The aim is a density of states near the Fermi level of 0.448 states/eV per atom for NiSi2 (fluorite), within 0.020 states/eV per atom, by changing the share of Ni replaced by Ru. Each setting was calculated with PBEsol, using the unnamed code. Keep in mind that we can only run the calculations at 25, 50, 75 and 100 %, so the answer has to be one of those settings.

Starting at 50 %, the value is 0.352 states/eV per atom. The value is too low, but a single run cannot show which way the setting should change. A second run at 75 % gives 0.461 states/eV per atom.

That is close enough to 0.448 states/eV per atom, so no further runs were needed. By interpolation between the runs, the setting for exactly 0.448 states/eV per atom is about 72.0 %.